Screening crystals of space group Pmmm by longitudinal speed of sound

Which of 13 crystals of space group Pmmm has a longitudinal speed of sound of 4.724 km/s, within 0.200 km/s? We calculate the longitudinal speed of sound for one candidate at a time, using PET-OMat-S in UPET.

The table below gives the known mean atomic mass of every candidate.

| candidate | mean atomic mass (u) |
|---|---|
| Pb4TeSe2S | 143.30 |
| Fe2CoPt | 91.43 |
| V2GePb | 95.43 |
| Fe2CoAu | 91.90 |
| CoNiCuPt | 94.06 |
| NbW2Mo | 139.13 |
| AlCuRh | 64.48 |
| Fe2CoNi | 57.33 |
| Zr2MnMoB8 | 34.98 |
| SrCaAsCl | 59.52 |
| Cr3FeC4 | 32.48 |
| VNi4Mo | 63.61 |
| Fe2CoPd | 69.26 |

For crystals of space group Pmmm, earlier results show that the mean atomic mass and the longitudinal speed of sound mostly move in opposite ways. So a higher mean atomic mass points to a lower longitudinal speed of sound. I chose candidates with this in mind. For AlCuRh, the first candidate, we get 5.356 km/s. The result is above the target. The next candidate should have a higher mean atomic mass. We choose Fe2CoPd, at 69.26 u. It gives 5.142 km/s. That value is too high. We move to a higher mean atomic mass and take Fe2CoPt, whose mean atomic mass is 91.43 u. The result is 4.660 km/s. That matches the target of 4.724 km/s within the tolerance. The search ends with this crystal.